For Si2Ge (Imm2), we look for the pressure that brings the lattice parameter c to 5.4809 Å, to within 0.0020 Å, using Tersoff calculations in LAMMPS. Runs can be done only at 0, 0.5, 1 and 2 GPa, and at no other settings.

First up is 0.5 GPa, giving 5.4901 Å.
The value so far is too high. Since pressure usually shortens the lattice parameters, the next run uses 2 GPa, which gives 5.4613 Å.
By a linear estimate from the last two points, the target sits at about 0.98 GPa. The run at 1 GPa, the closest available, gives 5.4802 Å.
That falls within tolerance, which finishes the search in three runs.